One candidate at a time, LDA calculations in SIESTA 5.4.2 give the maximum atomic spin moment of 12 films with (10-10) faces until one reaches 3.257 μB, within 0.100 μB. Geometries were taken from PBE relaxations done before these calculations.

Known from earlier calculations, the density of states near the Fermi level values of the candidates are as follows.

```
candidate,crystal structure,film,DOS within 0.2 eV of the Fermi level (states/eV per atom)
Ta4V2C3(10-10),–,"8 Å, V at the surface",0.8
Fe2Si(10-10),P-3m1,13.6 Å,0.8
FeGe(10-10),P6/mmm,14.3 Å,0.8
CrSb(10-10),NiAs type,7.0 Å,0.5
Ti2Nb4C3(10-10),–,"8 Å, Ti at the surface",1.0
FeNi(10-10),R-3m,5.1 Å,1.1
MnTe(10-10),NiAs type,14.6 Å,0.7
MnFeTe2(10-10),P-3m1,10.8 Å,1.0
CoAg(10-10),R-3m,6.3 Å,1.3
NiPd5(10-10),P-3m1,9.6 Å,2.0
FeTe(10-10),NiAs type,14.3 Å,1.2
MnZnTe2(10-10),P-3m1,14.2 Å,0.4
```

In earlier results on films with (10-10) faces, densities of states near the Fermi level and maximum atomic spin moments mostly move in opposite directions: a higher density of states near the Fermi level, a smaller maximum atomic spin moment. That guides the choice. Starting with Fe2Si(10-10) gives 2.545 μB. The last result is below the target, so the search moves to a lower density of states near the Fermi level. CrSb(10-10), with 0.5 states/eV per atom, gives 3.280 μB. With this result, the crystal sought is identified.